## Candidates for a given band gap from crystals that contain selenium

The question is which of 8 crystals that contain selenium has a band gap of 1.182 eV, within 0.060 eV. The band gap is calculated one candidate at a time with LDA+U in GPAW. The crystal structures were relaxed beforehand with r2SCAN.

The following table gives the mean atomic mass of all candidates. These values were available before the search.

| candidate | mean atomic mass (u) |
|---|---|
| CuBiSeO (P4/nmm) | 92 |
| MnSeO4 (Cmcm) | 33 |
| Sr2NiSeO6 (I4/m) | 41 |
| AlGaCu2Se2O2 (C2) | 52 |
| AlGaCu2Se2S2 (C2) | 56 |
| Mn2SeSO8 (Amm2) | 29 |
| Fe2Se3O9 (P6_3/m) | 35 |
| NbVMo2Se8 (P2/m) | 81 |

For crystals that contain selenium, earlier results link the mean atomic mass and the band gap. Where the mean atomic mass is higher, the band gap is mostly smaller. This guides the selection. First, Mn2SeSO8 is calculated. The result is 1.985 eV. The target is lower than this result. A candidate with a higher mean atomic mass is therefore chosen. AlGaCu2Se2S2, at 56 u, gives 1.176 eV. This crystal meets the requirement. The search ends after two runs.